The target is a work function of 3.98 eV ± 0.05 eV. Among 14 films that contain titanium, candidates are calculated one by one using LDA (CP2K).

From earlier calculations, the candidates have the following mean nearest-neighbour distances:

```json
[
  {"candidate": "TiCoSi(001)", "crystal structure": "Pnma", "film": "10.2 Å", "mean nearest-neighbour distance (Å)": 2.3184},
  {"candidate": "TiMoSi4(110)", "crystal structure": "F222", "film": "6.1 Å", "mean nearest-neighbour distance (Å)": 2.4184},
  {"candidate": "Ti2SiGe3(100)", "crystal structure": "C2", "film": "4.3 Å", "mean nearest-neighbour distance (Å)": 2.5217},
  {"candidate": "Ti5VN6(100)", "crystal structure": "C2/m", "film": "18.8 Å", "mean nearest-neighbour distance (Å)": 2.0318},
  {"candidate": "TiAl4(100)", "crystal structure": "C2/m", "film": "10.9 Å", "mean nearest-neighbour distance (Å)": 2.6752},
  {"candidate": "TiAl2Cu(100)", "crystal structure": "Pmn2_1", "film": "6.2 Å", "mean nearest-neighbour distance (Å)": 2.5271},
  {"candidate": "Ti4CN3(010)", "crystal structure": "C2/m", "film": "6.0 Å", "mean nearest-neighbour distance (Å)": 1.9834},
  {"candidate": "TiN(110)", "crystal structure": "rock salt", "film": "7.5 Å", "mean nearest-neighbour distance (Å)": 1.9955},
  {"candidate": "TiAg(110)", "crystal structure": "P4/nmm", "film": "8.1 Å", "mean nearest-neighbour distance (Å)": 2.7464},
  {"candidate": "Ti2N(001)", "crystal structure": "rutile", "film": "4.5 Å", "mean nearest-neighbour distance (Å)": 1.9370},
  {"candidate": "TiMo2S4(010)", "crystal structure": "C2/m", "film": "4.7 Å", "mean nearest-neighbour distance (Å)": 2.3155},
  {"candidate": "ZrTiSi2(100)", "crystal structure": "Pmn2_1", "film": "3.7 Å", "mean nearest-neighbour distance (Å)": 2.4857},
  {"candidate": "TiVSi4(110)", "crystal structure": "F222", "film": "4.0 Å", "mean nearest-neighbour distance (Å)": 2.4693},
  {"candidate": "TiSi(100)", "crystal structure": "Cmmm", "film": "7.3 Å", "mean nearest-neighbour distance (Å)": 2.5911}
]
```

For films that contain titanium, a larger work function is mostly found together with a larger mean nearest-neighbour distance, according to earlier results. Candidates are chosen accordingly.

Initial candidate: TiN(110), with 3.35 eV. The last value lies below the target. Moving to a larger mean nearest-neighbour distance, TiCoSi(001) (2.3184 Å) is calculated, and 3.83 eV is obtained. From a linear fit to the last two results, the target corresponds to a mean nearest-neighbour distance near 2.4193 Å. TiMoSi4(110), at 2.4184 Å, is calculated next: 4.52 eV. We find no crystal that meets the criterion. The expected mean nearest-neighbour distance lies between 2.3184 Å and 2.4184 Å, as inferred from the computed values and the rule used to select candidates. None of the candidates not yet computed has a mean nearest-neighbour distance in that range. The closest computed value, 3.83 eV, belongs to TiCoSi(001).